For HgTe (zinc blende), the pressure that gives a volume per atom of 33.89 Å³ within 0.10 Å³ is determined with AM05, using SIESTA. No settings other than 0, 1, 2 and 4 GPa can be used for runs.

A first run is made at 0 GPa and gives 35.16 Å³. The value obtained so far is too high. Since pressure lowers the volume per atom, 1 GPa was run next, and 34.46 Å³ was obtained.

The last two runs, joined by a straight line, point to about 1.8 GPa. The nearest setting that can be used is 2 GPa, where 33.84 Å³ is found. The tolerance is met, and the search is concluded after three runs.